# The biaxial strain in the (001) plane at which YSc2AlN4 (I-4m2) reaches a desired mean nearest-neighbour distance

To find where the mean nearest-neighbour distance of YSc2AlN4 (I-4m2) comes to 2.186 Å, within 0.001 Å, we vary the biaxial strain in the (001) plane and calculate each setting with PET-OMat-S in UPET. We can compute the crystal only at -1.5, -0.75, 0, +0.75 and +1.5 %.

Starting at 0 %, we get 2.191 Å. That is too high, and one run does not show which way to go, so we try −0.75 %. It gives 2.196 Å. Fitting a straight line to the last two runs, we expect the target at about +0.75 %. The run at +0.75 %, the nearest setting, returns 2.186 Å. The run at +0.75 %, with 2.186 Å, meets the target of 2.186 Å. The search takes three runs.